### Finding the strain along [001] under uniaxial stress that gives YSc4GaN6 (P4mm) the uniaxial stress I want

The aim is to locate the strain along [001] under uniaxial stress for which the uniaxial stress of YSc4GaN6 (P4mm) comes to −5.162 GPa within 0.400 GPa, using SevenNet-l3i5+D3(BJ) in SevenNet. The choice is restricted to -2, -1, +1 and +2 %, since those are the only settings at which runs can be made.

A first calculation at +2 % comes out at 2.821 GPa. At this point the result is too high. We know that more stretching needs more tensile stress, so the search moves to −1 %, and that run gives −2.247 GPa.

A linear estimate from the last two results points to roughly −2.7 %. Running at −2 %, the nearest setting to that, gives −5.377 GPa. This is close enough to −5.162 GPa: −2 % gives −5.377 GPa, found in three runs.